For ScInN2 (R-3m), the biaxial strain in the (0001) plane is sought at which the in-plane stress equals 3.715 GPa within a tolerance of 0.800 GPa. The calculations are done with PBE in SIESTA. The settings for which runs can be made are limited to -2, -1, +1 and +2 %. Values between or beyond these cannot be calculated.

The initial calculation at -1 % yields -4.215 GPa. The current value is too low. It is known that more stretching needs more tensile stress, so the search continues with +1 %, which yields 3.967 GPa.

This result is acceptable within the tolerance, which ends the search. If interpolated between the runs, the setting for exactly 3.715 GPa is about +0.94 %.